**Finding the strain along [001] under uniaxial stress at which Y6ScInN8 (C2/m) reaches a given volume per atom**

We want to find the strain along [001] under uniaxial stress that brings the volume per atom of Y6ScInN8 (C2/m) to 13.315 Å³, with a tolerance of 0.020 Å³, using LDA calculations in VASP. The setting cannot be varied freely here, because results can be obtained at -2.4, -1.2, 0, +1.2 and +2.4 % and at no other values.

We begin at +1.2 % and obtain 13.490 Å³.

At this stage the value is too high. It is known that stretching a crystal usually gives it more volume, and so the setting 0 % should bring the value closer to the target. The run gives 13.402 Å³.

The straight line through the two latest runs meets the target at about -1.2 %. Taking the nearest available setting, -1.2 %, we find 13.317 Å³.

The result lies within the tolerance, and the search for 13.315 Å³ is complete after three runs.